# The volume per atom of MgZnO2 (P3m1) as a function of biaxial strain in the (0001) plane

This section locates, by PBE calculations in VASP, the biaxial strain in the (0001) plane for which the volume per atom of MgZnO2 (P3m1) equals 12.397 Å³ within 0.020 Å³. Calculations are available only at -2, -1, 0, +1 and +2 %.

The first run, at -2 %, gives 12.019 Å³.

The value so far is too low. Since stretching a crystal usually gives it more volume, the next run used -1 %, which gave 12.154 Å³.

From the last two runs, a linear estimate puts the target at about +0.8 %. The closest available setting is +1 %, which gives 12.391 Å³.

The target of 12.397 Å³ is thus met within the tolerance, and the search stops here.